# Minimum direct gap of CdHg3O4 (Pm) as a function of biaxial strain in the (010) plane

For CdHg3O4 (Pm), the aim is a minimum direct gap of 1.387 eV within 0.010 eV, reached by varying the biaxial strain in the (010) plane. The runs use r2SCAN in VASP 6.6.1. The geometries used here come from an earlier relaxation with r2SCAN+D3(BJ). Calculations are available only at the settings -2, -1, 0, +1 and +2 %.

A first calculation at -2 % yields 1.423 eV. The value from the first run, made at the end of the available range, is too high. The search accordingly moves to the settings that remain on one side, beginning with 0 %, which gives 1.328 eV. The last two runs, joined by a straight line, point to roughly -1.2 %. At -1 %, the closest setting that can be used, the result is 1.380 eV. This is within the tolerance, and the search ends after three runs.